# Biaxial strain in the (001) plane as a handle on the strain normal to the plane of SnO (P4/nmm)

The goal is to find the biaxial strain in the (001) plane at which the strain normal to the plane for SnO (P4/nmm) comes to 0.54 %, within 0.10 %. I ran revPBE+D3(BJ) calculations in CP2K at several settings. The calculations can only be done at -1.6, -0.8, +0.8 and +1.6 %. Any answer has to come from that set.

The first setting tried is +1.6 %, which gives -1.12 %.

The current value is too low, and a crystal that is stretched in a plane usually gets thinner across it. That makes -0.8 % the sensible next step. It gave 0.51 %. That's within the tolerance, so the search is done.